The mean nearest-neighbour distance of Se (Pbam) should come to 2.2049 Å, give or take 0.0200 Å. We vary the share of Se replaced by S and compute the mean nearest-neighbour distance with PBE+D3(BJ) in VASP 6.6.1. The search is limited to 0, 12.5, 62.5, 75 and 100 %. Runs at other settings are not possible.

At 100 %, the first run gives 2.0568 Å. After a first run at the end of the range that came out too low, only one direction is left. 62.5 % gives 2.1986 Å. This lies within the tolerance of the target. The search took two runs.